Finding the right biaxial strain in the (0001) plane for a chosen minimum direct gap in GaIn3Se2S2 (P3m1)

At which biaxial strain in the (0001) plane does the minimum direct gap of GaIn3Se2S2 (P3m1) reach 0.788 eV, give or take 0.060 eV? Calculations with PBE+D3(BJ) in VASP can answer that. The possible settings are -3, -1.5, 0 and +1.5 %. Runs at other values are not an option.

A first calculation at 0 % yields 0.610 eV.

That is too low, and a single run does not show which way to go, so the next run is at +1.5 %. It gives 0.333 eV.

The last two runs, joined by a straight line, reach the target at roughly -1.0 %. So the next run is at -1.5 %, the nearest setting available, giving 0.892 eV.

No setting hits the target. The target of 0.788 eV lies between the results for -1.5 % and 0 %, two neighbouring settings, yet neither comes within the tolerance. The closest is -1.5 %, at 0.892 eV. A straight line between the two results would reach the target at about -0.9 %.